### Finding the biaxial strain in its plane that gives Bi3SbTe6 (single layer) a target film height

Using PET-OMat-S in UPET 0.3.1, we looked for the biaxial strain in its plane at which the film height of Bi3SbTe6 (single layer) equals 7.38 Å to within 0.01 Å. The settings open to us are 0, +0.8, +1.6 and +3.2 %, and no runs are possible in between.

The search begins at +3.2 %, where the value is 7.21 Å.

The first run used the setting at the very end of the range, and its result came out too low. That leaves only the settings on one side of it, so the next run used +1.6 %, which gave 7.34 Å.

A linear estimate based on the last two runs suggests about +1.11 %, so the next run is at +0.8 %, which comes out at 7.40 Å.

The target of 7.38 Å lies between the results for +0.8 % and +1.6 %, two neighbouring settings, and neither is close enough to count. The search therefore ends with +0.8 % as the closest setting, at 7.40 Å. Linear interpolation between the two results suggests the target would be reached at about +1.07 %.